Using r2SCAN in VASP 6.6.1, we calculate the effective hole mass of 10 crystals of four elements one after another until one reaches 0.459 mₑ within 0.080 mₑ. All crystal structures are relaxed beforehand with PBEsol.

For each candidate, the band gap is known from earlier calculations and appears in the table below.

\begin{tabular}{lrr}
\hline
candidate & structure & band gap (eV) \\
\hline
Zn2Ga2CdO6 & R3m & 0.7 \\
Hf2SiGeO8 & P-1 & 3.5 \\
Ca2CdC3N6 & C2/m & 3.4 \\
MgZn2Se2S & Cmc2\_1 & 2.7 \\
Mg2HgSe2S & I-4m2 & 1.6 \\
ZrHfSi2O8 & I-4m2 & 5.4 \\
Mg3AlInO6 & R3m & 2.1 \\
AlGaInAs3 & Imm2 & 1.0 \\
LaIn2BiO6 & R32 & 2.3 \\
Sc2AlGaN4 & Imm2 & 1.2 \\
\hline
\end{tabular}

In earlier results for crystals of four elements, the effective hole mass is mostly larger where the band gap is larger. This guides which candidate we examine next.

We start with AlGaInAs3, whose effective hole mass comes out at 0.147 mₑ. This is too low, so we turn to a crystal with a larger band gap: Sc2AlGaN4, with 1.2 eV, gives 0.368 mₑ. The value falls short of the target, and we choose Mg2HgSe2S, whose band gap is larger at 1.6 eV. It gives 0.439 mₑ. With this result, the search finds the crystal that matches the target of 0.459 mₑ.